**Finding the biaxial strain in the (001) plane at which SiO2 (P4_12_12) reaches a target band gap**

To find the biaxial strain in the (001) plane that brings the band gap of SiO2 (P4_12_12) to 5.561 eV (tolerance 0.008 eV), we ran a series of PBE calculations in VASP. Only the settings -1.2, 0, +1.2 and +2.4 % are accessible in the present set of runs.

Starting from 0 %, we obtain 5.505 eV. This is too low. Since one run does not show which direction to take, a second run was made at +1.2 %, giving 5.448 eV. At -1.2 %, the setting closest to the linear estimate of -1.2 %, the result is 5.560 eV. This lies within the tolerance, and the search for 5.561 eV ended after three runs.